Effect of share of Ga replaced by Al on the lattice parameter a of Ga8As7P (Cm)

Goal: find the share of Ga replaced by Al at which Ga8As7P (Cm) has a lattice parameter a of 13.2566 Å, within 0.0005 Å. We use r2SCAN calculations in GPAW 26.7.0. Values are available at 0, 25, 62.5, 75 and 100 %. Other settings have no entries.

At 100 %, the first run gives 13.2666 Å. The first run used a setting at one end of the range. Its result was too high. Only settings on one side are left. The next run uses 62.5 % and gives 13.2623 Å. Still short of the target. We continue in the same direction to 25 %, which gives 13.2599 Å. The last step went the right way but not far enough. The next run is at 0 %, further on. It gives 13.2565 Å. The result is within the tolerance, so no further run is needed. For exactly 13.2566 Å, interpolation between the runs gives about 0.7 %.